### Finding the pressure that gives MgZnGeSb2 (P-6m2) a target mean nearest-neighbour distance

The question here is at which pressure the mean nearest-neighbour distance of MgZnGeSb2 (P-6m2) reaches 2.677 Å, within 0.001 Å. We answer it with MACE-MPA-0 calculations in MACE. Calculations are possible at 0, 0.5, 1 and 1.5 GPa, and at no other settings.

To begin, we calculate at 0.5 GPa. The result is 2.694 Å. The result so far is too high. Since pressure usually brings the atoms closer together, the next run moves to 1.5 GPa, which gives 2.677 Å. This is within the tolerance of the target, so the search stops here.